Searching films with (11-20) faces for a given band gap

Among 13 films with (11-20) faces, we look for one with a band gap within 0.20 eV of 1.26 eV. Calculations with r2SCAN+D3(BJ)-ATM in the unnamed plane-wave code are run for one candidate at a time. From earlier calculations we know the mean nearest-neighbour distance of each candidate. These values are collected below.

<table>
<tr><th>candidate</th><th>crystal structure</th><th>film</th><th>mean nearest-neighbour distance (Å)</th></tr>
<tr><td>ThLuAl6(11-20)</td><td>P-6m2</td><td>12.6 Å</td><td>2.7904</td></tr>
<tr><td>MgZn2O3(11-20)</td><td>P3m1</td><td>8.2 Å</td><td>1.9122</td></tr>
<tr><td>RbBrO3(11-20)</td><td>R3m</td><td>9.2 Å</td><td>1.9212</td></tr>
<tr><td>In4CdSb4S(11-20)</td><td>R3m</td><td>9.1 Å</td><td>2.7131</td></tr>
<tr><td>MgSnO3(11-20)</td><td>R-3</td><td>5.3 Å</td><td>1.9928</td></tr>
<tr><td>Ga2BSbAs2(11-20)</td><td>P3m1</td><td>5.8 Å</td><td>2.2671</td></tr>
<tr><td>KCaCO3F(11-20)</td><td>P-6m2</td><td>5.2 Å</td><td>1.7686</td></tr>
<tr><td>GaIn4P5(11-20)</td><td>R3m</td><td>4.1 Å</td><td>2.4269</td></tr>
<tr><td>Ca2NCl(11-20)</td><td>R-3m</td><td>10.9 Å</td><td>2.4408</td></tr>
<tr><td>ScInN2(11-20)</td><td>P3m1</td><td>7.1 Å</td><td>2.0587</td></tr>
<tr><td>Bi(11-20)</td><td>R-3m</td><td>13.8 Å</td><td>3.0167</td></tr>
<tr><td>GaInF6(11-20)</td><td>R-3</td><td>10.3 Å</td><td>1.8825</td></tr>
<tr><td>AlInSbAs(11-20)</td><td>P3m1</td><td>15.3 Å</td><td>2.5396</td></tr>
</table>

Earlier results for films with (11-20) faces show that those with a larger mean nearest-neighbour distance mostly have a smaller band gap. This guides the choice.

We begin with Bi(11-20). Its band gap comes out as 0.00 eV. To bring the value up, we pick a crystal whose mean nearest-neighbour distance is smaller: In4CdSb4S(11-20), at 2.7131 Å. The result is 1.23 eV. Its value matches the target of 1.26 eV within the tolerance, and the search stops after two runs.